The energy above the undeformed crystal of SnO (P4/nmm) is to be brought to 23 meV/atom, within 1 meV/atom. The required isotropic strain is found by runs with PBE+D3(BJ), done in the unnamed code. Runs are possible only at -3, -2.4, -1.8, -1.2 and -0.6 %.

The starting point is -1.8 %. There, 8 meV/atom is found.

-3 % is chosen next. The reason is that the current value is too low and the energy rises as the crystal is deformed further. The run at -3 % gives 23 meV/atom. The target of 23 meV/atom is therefore reached within the tolerance. The search stops here.